# The formation energy of crystals that contain phosphorus and the search for a target value

Which of 11 crystals that contain phosphorus has a formation energy of -1.80 eV/atom, within 0.07 eV/atom? This is found by calculations with PBE in the unnamed plane-wave code, one candidate at a time. The mean atomic mass is already known for each candidate. It is listed below.

```
candidate,structure,mean atomic mass (u)
Ga5AsP4,R3m,54.74
CsPH2O4,P2_1/m,28.74
CsRbP2H4O8,Pm,25.77
Zr2AsP3S12,Pm,40.83
InPO3,R32,38.76
YAlP2,P3m1,44.46
Mn3SnP,R-3m,62.90
NbCrW2AsP,P4mm,103.08
Ga4SbAs2P,P-42m,72.68
AlIn3P2N2,Ima2,57.68
AlInSbP,R3m,73.63
```

Earlier results for crystals that contain phosphorus show that those with a higher mean atomic mass mostly have a higher formation energy. This is used to guide the choice.

For Mn3SnP, taken first, a formation energy of 0.03 eV/atom is found. The result is too high. A lower mean atomic mass is therefore sought. CsPH2O4 is chosen (28.74 u), and it gives -1.83 eV/atom. With this crystal, the search is complete after two runs.